To find the biaxial strain in the (0001) plane at which Cs2ZnSeSO6 (R-3m) had a band gap of 3.632 eV, within 0.020 eV, a series of PBEsol calculations was run in Quantum ESPRESSO 7.5. Only the settings -0.5, 0, +0.5 and +1 % were available for the runs.

The search began at 0 %, which gave 3.529 eV. Too low a value had been obtained, and with only one run the direction was unclear. At -0.5 %, the second run gave 3.637 eV.

Since this fell within the tolerance, the search stopped after two runs. Between the runs, an interpolation gave about -0.477 % as the setting for exactly 3.632 eV.